Maximum zone-centre phonon frequency without LO shift as a selection criterion for crystals that contain lead

Among 10 crystals that contain lead we look for a crystal whose maximum zone-centre phonon frequency without LO shift is 232.0 cm⁻¹ to within 20.0 cm⁻¹. Each candidate is calculated separately with PET-MAD-S 1.6+D3(BJ), using UPET 0.3.1.

Values of bulk modulus, known from earlier calculations, are as follows for each candidate.

| candidate | structure | bulk modulus (GPa) |
|---|---|---|
| SnPb3I8 | P2/m | 12.97 |
| CaPbF4 | R-3m | 79.28 |
| GePbC2 | P-4m2 | 130.65 |
| Ru4Ge3Pb | R3 | 148.05 |
| TiPbCl6 | R3 | 13.52 |
| SrPbI2F2 | R-3m | 21.19 |
| Si4GePbN8 | F-43m | 251.70 |
| ZnPbSe2 | R3m | 24.10 |
| Ba2SnPbF8 | P4mm | 39.90 |
| Ba2TiPbO6 | Fm-3m | 147.59 |

The choice is guided by a trend seen in earlier results for crystals that contain lead: where the bulk modulus is higher, the maximum zone-centre phonon frequency without LO shift is mostly higher.

The calculation for Ba2SnPbF8, the first candidate, gives a maximum zone-centre phonon frequency without LO shift of 474.7 cm⁻¹. The last value is too high. Choosing a lower bulk modulus leads to SnPb3I8, with a bulk modulus of 12.97 GPa, which gives 126.5 cm⁻¹. A straight line through the last two results puts the target at a bulk modulus of about 21.13 GPa. Of the remaining candidates, SrPbI2F2 comes nearest (21.19 GPa) and gives 241.3 cm⁻¹. This crystal is the one sought, and the search ends.